## A target minimum direct gap among crystals of space group I-4m2

The aim is to find, among 12 crystals of space group I-4m2, one whose minimum direct gap comes to 3.49 eV, within 0.10 eV. I ran HSE06 in the unnamed code for one candidate at a time. For reference, this table shows the volume per atom of each candidate from earlier calculations.

```
candidate    volume per atom (Å³)
Ti2SiGeO8                    10.0
Mg5Te4S                      31.2
Zr2SiGeO8                    11.3
Be4CdTe5                     24.6
Ga3As2N                      18.4
Mg2Cd3S5                     24.3
MgZn2Hg2Te5                  32.4
Mg2Zn2HgSe5                  25.6
SiGeSn2O8                    10.9
Mg2Zn3SeS4                   21.7
Mg2Cd3Se5                    27.9
Ga3SbAs2                     24.9
```

I chose candidates using a trend from earlier results for crystals of space group I-4m2. Within this group, a larger volume per atom is mostly accompanied by a smaller minimum direct gap.

For the first candidate, SiGeSn2O8, I obtained 3.67 eV.

To bring the value down, I turned to a crystal with a larger volume per atom. That was Zr2SiGeO8, at 11.3 Å³, which gave 6.76 eV.

Against the rule of thumb, Zr2SiGeO8 took the value further from the target. The volume per atom evidently does not decide everything, but I continued the search. To bring the value down, I turned to a crystal with a larger volume per atom. That was Mg2Zn2HgSe5, at 25.6 Å³, which gave 1.86 eV.

From a linear estimate through the last two results, the target lies near a volume per atom of 20.8 Å³. The closest remaining candidate is Mg2Zn3SeS4, at 21.7 Å³. It gave 3.48 eV.

That matches the target of 3.49 eV within the tolerance, which makes this crystal the one sought. The search took four runs.